Tuning the energy above the undeformed crystal of PbSe (rock salt) by isotropic strain

The question is at which isotropic strain the energy above the undeformed crystal of PbSe (rock salt) comes to 25 meV/atom to within 2 meV/atom. It is answered by calculations with r2SCAN in the unnamed code. Calculations can be carried out at the following settings only: +0.5, +1, +1.5, +2, +2.5 and +3 %.

Starting at +3 %, the calculation yields 35 meV/atom. The current result is too high. It is known that the energy rises as the crystal is deformed further, so the search moves to +2 %, where the value is 16 meV/atom. The target is bracketed by the runs at +2 % and +3 %. A run at +2.5 %, inside that range, gives 25 meV/atom. The value is within the tolerance, which ends the search after three runs.